For 9 crystals of three elements, the question is which one has a mean nearest-neighbour distance of 2.67 Å, give or take 0.02 Å. The mean nearest-neighbour distance of each candidate is calculated in turn with SevenNet-0 in SevenNet. For each candidate, the table gives the mean atomic mass, which is known beforehand.

\begin{tabular}{lrr}
\hline
candidate & structure & mean atomic mass (u) \\
\hline
Mg4CuAs3 & P-6m2 & 48.19 \\
CoNi2Si6 & P-3m1 & 38.31 \\
K2PbO3 & Cmc2\_1 & 55.57 \\
GePbSe4 & Cmmm & 99.29 \\
Ta5MoC6 & C2/m & 89.40 \\
CoNiCu & I4mm & 60.39 \\
Fe7PdPt8 & Cmmm & 128.62 \\
TiMoB3 & Cmcm & 35.25 \\
V6SnSb & Pm-3 & 68.27 \\
\hline
\end{tabular}

For crystals of three elements, earlier results suggest that the mean nearest-neighbour distance is mostly larger where the mean atomic mass is higher. Candidates are chosen with this in mind.

The first candidate is CoNiCu, and its mean nearest-neighbour distance comes out as 2.50 Å. Too low. The search turns to Ta5MoC6, whose mean atomic mass of 89.40 u is higher, and finds 2.21 Å. The result for Ta5MoC6 moved away from the target, against the rule of thumb, so mean atomic mass is not all that counts. The search goes on. With the result too low, Fe7PdPt8 follows, having a higher mean atomic mass of 128.62 u. It gives 2.67 Å. That makes it the crystal sought, and the search stops after three runs.